**How the pressure controls the volume per atom of MgH2 (rutile)**

Using Quantum ESPRESSO and PBEsol, we look for the pressure at which the calculated volume per atom of MgH2 (rutile) equals 9.6 Å³, allowing a deviation of 0.1 Å³. The set of possible settings is fixed: runs can be made at 0, 2.5, 5 and 7.5 GPa, but not at any other value.

Our first run is at 5 GPa, and it comes out at 9.2 Å³.

Since the value is too low and pressure lowers the volume per atom, there is no need to test settings on the other side. The next run, at 0 GPa, produces 10.0 Å³.

The linear estimate based on the last two runs is about 2.5 GPa. Since 2.5 GPa is the nearest setting we have, we run there and find 9.6 Å³.

This lies within the tolerance of the target, so the search ends here.